**Selecting from crystals of space group Ama2 by density**

One at a time, 14 crystals of space group Ama2 are calculated with PBE in VASP until one has a density of 2.615 g/cm³, within 0.300 g/cm³.

For all candidates the mean atomic mass is known beforehand:

```
candidate   mean atomic mass (u)
BaHgGeSe4                    104
CaCO3                         20
In2CdTe4                     122
MgMn2Ir                       82
Si2GeC                        35
Al2PbO4                       46
KVCu2Se4                      67
ZnAl2Se4                      62
Ta3CN2                        97
Ga2PbO4                       59
Li3PSeS3                      28
VCu2Sn                        74
GaInAg2Se4                    90
CaMgO2                        24
```

The choice is guided by earlier results for crystals of space group Ama2: where the mean atomic mass is higher, the density is mostly higher as well.

First comes BaHgGeSe4, which gives 5.464 g/cm³.

This is more than the target, which points toward a lower mean atomic mass. VCu2Sn, with 74 u, gives 8.156 g/cm³.

Moving to VCu2Sn took the result away from the target, so the mean atomic mass is only a rough guide. The search goes on. With the result above the target, the search moves to a lower mean atomic mass and takes CaMgO2 (24 u), which gives 2.584 g/cm³.

That meets the target of 2.615 g/cm³, and the search stops after three runs.